The question here is at which pressure the mean nearest-neighbour distance of Al2Au2C3 (R3m) reaches 1.9957 Å, within 0.0009 Å. Calculations with PBEsol in Quantum ESPRESSO answer it. Keep in mind that we can only run the calculations at 0, 1.5, 3 and 4.5 GPa, so the answer has to be one of those settings.

I started at 0 GPa, which gives 2.0073 Å. The current result is too high, and pressure usually brings the atoms closer together. Putting those two together, the next setting to try was 3 GPa. It gave 1.9953 Å.

Since this is within the tolerance, the search is finished, with two runs in total. An interpolation between the runs puts exactly 1.9957 Å at about 2.90 GPa.